The target is a band gap of 2.83 eV for ScAl2GaN4 (Cm), with a tolerance of 0.01 eV. We vary the strain along [010] under uniaxial stress and calculate each setting with PBE in SIESTA. Only the settings -4.5, -3, -1.5 and 0 % can be computed, and the search is restricted to these values.

A first run at 0 % yields 2.93 eV. Because the first run already sat at the end of the range and came out too high, every remaining setting lies on one side of it. We therefore continued with −1.5 % and obtained 2.89 eV. We need to go further in the same direction, and −3 % gives 2.83 eV. This meets the target of 2.83 eV within the tolerance, so no further runs are needed.